Calculations with rev-vdW-DF2 in VASP 6.6.1 serve to find the number of layers at which the minimum direct gap of GeS (Pnma) equals 1.33 eV within 0.02 eV. No settings other than 1, 2, 3 and 5 layers were accessible to the calculations.

The initial run at 5 layers yields 1.27 eV.

The first run, at the extreme end of the available settings, gives a value below the target, so only the settings on one side remain. The next is 2 layers, which gives 1.41 eV.

Since the target falls between the results at 2 layers and 5 layers, the next run is at 3 layers, which gives 1.33 eV.

The result meets the target of 1.33 eV within the tolerance, so the search stops here.

All runs are collected in the table below, in chronological order.

| layers | minimum direct gap (eV) |
|---|---|
| 5 | 1.27 |
| 2 | 1.41 |
| 3 | 1.33 |